Screening crystals of space group P3m1 by maximum zone-centre phonon frequency without LO shift

The task is to find which of 16 crystals of space group P3m1 has a maximum zone-centre phonon frequency without LO shift of 612 cm⁻¹, within 30 cm⁻¹. The maximum zone-centre phonon frequency without LO shift is calculated for one candidate at a time with SevenNet-l3i5 in SevenNet. The table below lists the mean nearest-neighbour distance of every candidate, as known from earlier calculations.

| candidate | mean nearest-neighbour distance (Å) |
|---|---|
| ZnCdCuO3 | 2.0223 |
| GaCuSO | 2.1230 |
| Mg2Mn2Te3Se | 2.8587 |
| ScGaInN3 | 2.2418 |
| Ni3Se2S | 2.2319 |
| Ti2Co2NiSi4 | 2.3513 |
| HfSi5SnC5 | 1.9705 |
| Pd7Si2Ge2 | 2.5058 |
| TiTaSnC | 2.3465 |
| MgCd2Hg3Se6 | 2.6799 |
| ZrSi7C8 | 1.9145 |
| Al3NiCu | 2.4417 |
| ScInN2 | 2.1351 |
| Al7Co4Rh3 | 2.4749 |
| MgZnCdTe3 | 2.7639 |
| LaScO3 | 2.1948 |

The search is guided by a trend seen in earlier results for crystals of space group P3m1. Those with a larger mean nearest-neighbour distance mostly have a lower maximum zone-centre phonon frequency without LO shift. The search begins with LaScO3, whose maximum zone-centre phonon frequency without LO shift is 559 cm⁻¹. The target lies above this result, so the search continues with ScInN2, which has a smaller mean nearest-neighbour distance of 2.1351 Å. It yields 591 cm⁻¹. Since this matches 612 cm⁻¹ within the tolerance, the search ends with this crystal.